**Which of the crystals that contain cadmium has the wanted Young's modulus**

We search 10 crystals that contain cadmium for a Young's modulus of 42.89 GPa, within 2.00 GPa. Candidates are calculated one by one with MACE-MPA-0 in MACE.

Each candidate's mean nearest-neighbour distance, taken from earlier calculations:

```
candidate	structure	mean nearest-neighbour distance (Å)
ZnCdHg2S4	Cm	2.470
Ti3Cd2Ni3Si	Amm2	2.475
ZnCd4Te5	Imm2	2.803
Cd3TeSeS	Imm2	2.680
CaZnCd2O4	Cm	2.098
MnCdTe2	R-3m	2.941
CdCu2GeTe4	Ama2	2.623
ZnCdO2	Cmmm	2.052
Mg3Cd2Se2S3	R3m	2.534
CaCdC2O6	P2_1/c	1.504
```

Earlier results on crystals that contain cadmium show mean nearest-neighbour distance and Young's modulus moving in opposite directions in most cases. So a larger mean nearest-neighbour distance points to a lower Young's modulus. CdCu2GeTe4 is tried first. Its Young's modulus is 30.70 GPa. Since the value is too low, the next candidate has a smaller mean nearest-neighbour distance. That is ZnCdHg2S4, with 2.470 Å. Its result is 47.59 GPa. Assuming a straight line through the last two results, the target lies at a mean nearest-neighbour distance of about 2.513 Å. We pick Mg3Cd2Se2S3, whose mean nearest-neighbour distance of 2.534 Å is closest, and get 43.58 GPa. The target was 42.89 GPa, and this crystal meets it. We stop after three runs.